Here's the question. At what biaxial strain in the plane normal to [001] does the shortest interatomic distance of BN (wurtzite) reach 1.571 Å, within 0.001 Å? We answer it with PBE calculations in the unnamed code. Runs are possible at -1.24, 0, +0.32 and +0.83 %. That's the full list.

First run: +0.83 %. Result: 1.578 Å. The last value was too high. We know stretching a crystal usually moves its atoms apart. That tells us the side to search. +0.32 % is next, and it gives 1.571 Å. That is within the tolerance. We stop here.